Goal: among 9 crystals that contain tungsten, find one whose minimum direct gap is 1.11 eV within 0.02 eV. Calculations use r2SCAN+D3(BJ) in GPAW 26.7.0, one crystal at a time. For each candidate, the formation energy is known from earlier calculations:

<table>
<tr><th>candidate</th><th>structure</th><th>formation energy (eV/atom)</th></tr>
<tr><td>WTeSe</td><td>Pm</td><td>-0.3551</td></tr>
<tr><td>W3MoTe2S6</td><td>Pm</td><td>-0.7792</td></tr>
<tr><td>W2SeS3</td><td>Pmm2</td><td>-0.9120</td></tr>
<tr><td>W2Mo2Te5S3</td><td>Pm</td><td>-0.4834</td></tr>
<tr><td>W2MoSe3S3</td><td>Cm</td><td>-0.8424</td></tr>
<tr><td>WMo3Se4S4</td><td>R3m</td><td>-0.8884</td></tr>
<tr><td>WS3</td><td>P4/ncc</td><td>-0.4969</td></tr>
<tr><td>WSnS4</td><td>P-6m2</td><td>-0.5379</td></tr>
<tr><td>WAsBr</td><td>P6_3mc</td><td>-0.1091</td></tr>
</table>

In crystals that contain tungsten, a smaller minimum direct gap mostly goes with a higher formation energy, according to earlier results. This guides the search.

We calculate WMo3Se4S4 first and get 1.57 eV.

Above target. WTeSe has a higher formation energy, -0.3551 eV/atom, and gives 1.12 eV.

That is the crystal we were after. The search ends.